# Solution: choosing the strain along [1-100] under uniaxial stress that gives Li2MnN2 (P-3m1) its wanted mean nearest-neighbour distance

Using PBEsol in the unnamed plane-wave code, runs at several settings of strain along [1-100] under uniaxial stress are made until the mean nearest-neighbour distance of Li2MnN2 (P-3m1) lies within 0.0006 Å of 1.9370 Å. At settings other than -1.5, -0.75, 0, +0.75 and +1.5 %, no runs are possible.

The first run, at -1.5 %, gives 1.9191 Å. So far the result is too low, and stretching a crystal usually moves its atoms apart. This points to 0 % as the next setting. It gives 1.9340 Å. Right direction, too short a step: +1.5 % is tried next and gives 1.9373 Å. This is within the tolerance, so the search ends here.